Goal: the strain along [110] under uniaxial stress where TaAl3 (I4/mmm)'s volume per atom comes to 15.42 Å³, within 0.02 Å³. Calculations are done with PBEsol in the unnamed code. The choice of setting is limited to -2, -1, 0, +1 and +2 %.

We begin at 0 % and get 15.58 Å³. The value so far is too high. We know that stretching a crystal usually gives it more volume. So the next setting is -1 %. It gives 15.47 Å³. Right direction, not far enough. We continue to -2 % and get 15.35 Å³. The search ends without a match. 15.42 Å³ falls between the results of the neighbouring settings -2 % and -1 %, but neither is within the tolerance. The closest is -1 %, at 15.47 Å³. Interpolating in a straight line gives about -1.4 %.